To find a crystal among 16 crystals of space group P3m1 whose volume per atom equals 20.43 Å³ within 0.60 Å³, we calculated the volume per atom candidate by candidate using LDA in VASP 6.6.1.

Each candidate's mean atomic mass was known beforehand and is given in the table below.

```
candidate	mean atomic mass (u)
ZnSiN2	30.4
Be5CdTe3S3	53.0
Si7SnC8	25.7
LaInO3	60.3
ScAl2InAs4	64.2
Al3Ga5Sb3As2N3	61.7
Nb2W2Se7S	94.9
ScGa5N6	39.8
Zr2TaC2N	66.9
InCoTeSe	95.1
ZrNbN2	53.0
TaWSe2S2	97.8
AlCuPt	95.2
VWTe2SeS	100.2
Al2Ga4Sb3As3	76.9
Zr5Hf3N8	69.0
```

The choice of candidates was guided by earlier results for crystals of space group P3m1, in which a higher mean atomic mass mostly goes together with a larger volume per atom.

For the first candidate, TaWSe2S2, we obtain a volume per atom of 18.98 Å³.

As the value lies below the target, the search continued with VWTe2SeS, which has a higher mean atomic mass of 100.2 u and gives 20.57 Å³.

This crystal is therefore the one sought, and the search ended after two runs.